Out of 9 crystals of two elements, one with an exciton binding energy of 1.188 eV is sought, within 0.100 eV. Each candidate is calculated in turn with G0W0+BSE in VASP. Before these calculations, the structures had been relaxed with HSE06+D3.

The table below gives the energy of the first bright exciton of every candidate, taken from earlier calculations.

| candidate | structure | first bright exciton (eV) |
|---|---|---|
| SF6 | Im-3m | 10.32 |
| GeI3 | R-3 | 3.01 |
| AsCl3 | R-3 | 4.75 |
| CS2 | rutile | 5.26 |
| GeCl3 | R-3 | 5.55 |
| HgCl | I4/mmm | 4.55 |
| CF4 | C2/c | 12.02 |
| GeBr3 | R-3 | 4.11 |
| SO2 | Aea2 | 3.53 |

In crystals of two elements, as earlier results show, the exciton binding energy mostly rises with the energy of the first bright exciton: a higher energy of the first bright exciton goes with a larger exciton binding energy. This guides the search. For a start, GeBr3 is taken. Its exciton binding energy is 1.541 eV. The value lies above the target, so the next candidate needs a lower energy of the first bright exciton. SO2, with 3.53 eV, gives 4.114 eV. This is against the rule of thumb: SO2 lies further from the target. Other factors besides the energy of the first bright exciton matter. The search continues. Since the value is too high, GeI3 is chosen next for its lower energy of the first bright exciton, 3.01 eV. It gives 1.126 eV. This crystal is the one that was looked for, and the search ends after three runs.